Calculations with PET-OMAD-S in UPET 0.3.1 determine at which biaxial strain in the (001) plane the mean nearest-neighbour distance of AlGaInP3 (Imm2) reaches 2.4214 Å within 0.0010 Å. Computations were restricted to 0, +1, +2 and +3 %.

A first run at 0 % gives 2.3978 Å.

The value so far is too low. Since stretching a crystal usually moves its atoms apart, the next setting is +1 %, which gives 2.4057 Å.

From a straight line through the last two results, the target lies at about +3.0 %. We run at +3 %, the nearest setting available, and obtain 2.4216 Å.

This meets the target within tolerance, which ends the search.